Using PBEsol in Quantum ESPRESSO, we calculate the ionisation energy of one candidate at a time, looking among 11 films with (0001) faces for one that gives 2.18 eV within 0.20 eV.

Earlier calculations give the mean nearest-neighbour distance for every candidate, as shown in the following table.

| candidate | crystal structure | film | mean nearest-neighbour distance (Å) |
|---|---|---|---|
| Sc2O3(0001) | P-3m1 | 5.5 Å | 2.1096 |
| SiO2(0001) | P3_221 | 10.9 Å | 1.5978 |
| Li2MgPb(0001) | P6_3/mmc | 4.3 Å | 2.7686 |
| SnO2(0001) | P3_221 | 6.3 Å | 1.9780 |
| La2O3(0001) | P-3m1 | 6.0 Å | 2.4088 |
| Sr3AlN3(0001) | P6_3/m | 13.3 Å | 2.1480 |
| TiNiO3(0001) | R-3 | 9.0 Å | 1.8398 |
| Te(0001) | P3_121 | 6.0 Å | 3.0297 |
| InCu3O2(0001) | R-3m | 13.1 Å | 1.9299 |
| In2O3(0001) | R-3c | 4.8 Å | 2.0242 |
| Rb3Sb(0001) | P6_3/mmc | 16.7 Å | 3.6709 |

Earlier results for films with (0001) faces show that those with a larger mean nearest-neighbour distance mostly have a lower ionisation energy. We can use this to guide our choice.

1. To begin, we take La2O3(0001), which gives 5.63 eV.
2. To bring the value down toward the target, we try Rb3Sb(0001), with a larger mean nearest-neighbour distance of 3.6709 Å. The result is 2.12 eV.

We are now close enough to the target of 2.18 eV, and this crystal is the one we wanted.